Among 11 crystals of space group P2_1/c, we search for one with a band gap of 1.48 eV within 0.10 eV, calculating each candidate separately with PBE in VASP. Structural relaxation was not part of these runs: it had been done before with PBEsol.

The mean atomic mass of each candidate is already known and listed below.

```
candidate  mean atomic mass (u)
ZrSe2                      83.1
ZrHfO4                     55.6
Pd2SiGe                    78.4
HfTiPb2O6                  73.7
HfSiO4                     45.1
ZrO2                       41.1
ZrS2                       51.8
SrSiN2                     35.9
BaGa2As2                   85.3
TiSnPb2O6                  67.7
TaIrO4                     72.9
```

Here we rely on earlier results for crystals of space group P2_1/c, in which a higher mean atomic mass mostly goes together with a smaller band gap.

1. To start, we take BaGa2As2, which gives 1.23 eV.
2. Too low, then. Next is Pd2SiGe, whose mean atomic mass of 78.4 u is lower, and it yields 0.00 eV.
3. For Pd2SiGe, the outcome runs against the tendency, so mean atomic mass does not account for everything. The search goes on. As the value falls short of the target, the next candidate should have a lower mean atomic mass. This is ZrHfO4, at 55.6 u, which gives 3.77 eV.
4. By a straight line through the two latest results, the target lies near a mean atomic mass of 69.4 u. Trying TiSnPb2O6 (67.7 u) gives 1.53 eV.

That result matches the target of 1.48 eV, and the search stops after four runs.